### Screening crystals that contain zinc for a target formation energy

The task was to identify which of 13 crystals that contain zinc has a formation energy of −1.3805 eV/atom within 0.0800 eV/atom. The formation energy was computed successively for individual candidates with MACE-MPA-0 in MACE 0.3.16. As a starting point, the table below lists the volume per atom of each candidate as obtained in earlier calculations.

```
candidate            volume per atom (Å³)
Zn4TeS3 (Cm)                         22.4
Zn2SeS (Pmc2_1)                      22.0
LaZnNi2 (P6_3/mmc)                   16.6
HgZnTe2 (P3m1)                       33.2
ZrZnO3 (I4/mcm)                      13.0
ZnNiSe2 (R-3m)                       17.6
Zn2SnO3 (P6_3mc)                     14.4
Mn5ZnIr2 (Amm2)                      12.9
MgZnGe2O4 (Cmmm)                     12.4
Zn2Cd2GeSnO8 (Pmm2)                  12.8
Zn4CdAu2Pt (R-3m)                    16.3
ZnBe5O6 (P31m)                        7.8
Ti3TaZn2Si2 (Fmm2)                   15.0
```

For crystals that contain zinc, earlier results indicate that the formation energy is mostly higher where the volume per atom is larger. The search made use of this relation.

1. The search started with ZrZnO3, whose formation energy comes out as −2.3050 eV/atom.
2. Since the result is too low, Zn2SeS, whose volume per atom is larger at 22.0 Å³, was calculated next, giving −0.7611 eV/atom.
3. A straight line through the two most recent results meets the target at a volume per atom near 18.4 Å³. The nearest remaining candidate, ZnNiSe2 with 17.6 Å³, gives −0.2513 eV/atom.
4. Contrary to the rule of thumb, the result for ZnNiSe2 moved away from the target, indicating that the volume per atom is not the only factor. To lower the result, we selected a crystal with a smaller volume per atom: Zn2SnO3, at 14.4 Å³. Its calculation yields −1.3593 eV/atom.

With the tolerance met, this crystal is identified as the one sought.